Using HSE12 in VASP, we work through 12 crystals of three elements, one at a time, in search of a band gap of 3.11 eV within 0.20 eV. The crystal structures come from an earlier relaxation with HSE06.

We start from the known mean atomic mass of the candidates, listed below.

```
candidate           mean atomic mass (u)
Mn2As2O7 (C2/m)                       34
Ge2Bi2Te5 (Cm)                       133
InCuTe2 (I-42d)                      108
ZrSnO4 (I-4m2)                        46
BaCu2O2 (I4_1/amd)                    59
ZrSn3O8 (I-42m)                       48
Ga2TeSe2 (P1)                         85
AlCuSe2 (I-42d)                       62
TiSiO4 (P6_3mc)                       23
ZnSnP2 (I-42d)                        62
Al2TeSe2 (P1)                         68
SrBi2S6 (P-31m)                       78
```

Earlier results for crystals of three elements show that those with a higher mean atomic mass mostly have a smaller band gap. This guides the choice of candidates.

For the first candidate, Ga2TeSe2, the calculation yields 2.32 eV. This is too low, so we turn to a crystal with a lower mean atomic mass: SrBi2S6, with 78 u, which gives 1.00 eV. The result for SrBi2S6 goes against the rule of thumb and away from the target, showing that the mean atomic mass does not settle the question alone. We continue with ZrSnO4, whose mean atomic mass is lower at 46 u, because the last result is too low. This yields 5.52 eV. To bring the result down, we take a crystal with a higher mean atomic mass, namely Al2TeSe2 at 68 u. Its result is 3.20 eV. This crystal meets the target of 3.11 eV, and the search stops.